Target mean nearest-neighbour distance within a set of crystals of space group P6/mmm that contain oxygen

This report tracks a search among 9 crystals of space group P6/mmm that contain oxygen for a mean nearest-neighbour distance of 1.925 Å within 0.020 Å, using MACE-MPA-0 in MACE 0.3.16, one candidate per run. For guidance, the table gives the mean atomic mass of every candidate, already known.

```
candidate  mean atomic mass (u)
Cs2Zn3N2O                  63.2
Gd2O3                      72.5
La2O3                      65.2
Lu2O3                      79.6
KAl4IO6                    30.8
Y2O3                       45.2
WO3                        58.0
Sc2O3                      27.6
MoO3                       36.0
```

Earlier results show that for crystals of space group P6/mmm that contain oxygen the mean atomic mass and the mean nearest-neighbour distance mostly rise together: a higher mean atomic mass, a larger mean nearest-neighbour distance. The choice follows this rule.

Run 1, Gd2O3: 2.344 Å.

Too high. We move to a lower mean atomic mass and take MoO3 (36.0 u), which gives 1.926 Å.

This crystal is therefore the one looked for. Search complete after two runs.